We looked for the biaxial strain in the (0001) plane at which the in-plane stress of NaLiS2 (P3m1) comes to −1.42 GPa, give or take 0.10 GPa. All runs were done with PET-OMat-S in UPET. Keep in mind that results exist only at -1.5, -0.75, +0.75 and +1.5 %.

The first run, at +1.5 %, gives 1.03 GPa. The value so far is too high. Since more stretching needs more tensile stress, the next setting to try is +0.75 %, which gives 0.54 GPa. The last two points, joined by a straight line, hit the target at about −2.25 %. At −1.5 %, the nearest setting on offer, the result is −1.38 GPa. This lands within the tolerance around the target of −1.42 GPa, so no further runs are needed.

All runs mentioned so far are collected below, in the order they were carried out.

| strain (%) | in-plane stress (GPa) |
|---|---|
| 1.5 | 1.03 |
| 0.75 | 0.54 |
| −1.5 | −1.38 |